The density of states near the Fermi level of Ti2Nb3Mo3 (Pmm2) is to be brought to 1.169 states/eV per atom, within 0.006 states/eV per atom, by choosing the biaxial strain in the (010) plane. rev-vdW-DF2 calculations in CP2K 2026.2 are used. The crystal structures had been relaxed with r2SCAN before these calculations. The possible settings are -1.2, 0, +1.2 and +2.4 %. Values between them were not calculated.

The search starts at 0 %. This gives 1.224 states/eV per atom. This lies above the target. To find the direction, a run at +2.4 % follows. It yields 1.292 states/eV per atom. The last two runs define a straight line. It meets the target at about -1.9 %. The next run is at -1.2 %, the nearest setting. The result is 1.167 states/eV per atom. With 1.167 states/eV per atom at -1.2 %, the target is met. The search used three runs.